The task is to find the share of P replaced by N at which Ga2AsP (P3m1) has a mean nearest-neighbour distance of 2.42 Å, within 0.01 Å. Calculations with PBE, run in VASP, provide the answer. The available runs cover 0, 33.3, 66.7 and 100 % and nothing in between.

Starting from 100 %, the calculation gives 2.12 Å. The search began at one boundary of the settings, where the value proved too low. Moving to the only side left, it tries 66.7 % and finds 2.18 Å. That step went the right way but not far enough, so the next run goes further, to 33.3 %. It gives 2.24 Å. Since the last step helped but fell short, the next run is at 0 %, further in the same direction. It returns 2.42 Å. With the target reached within the tolerance, no further runs are needed. In total the search took four runs.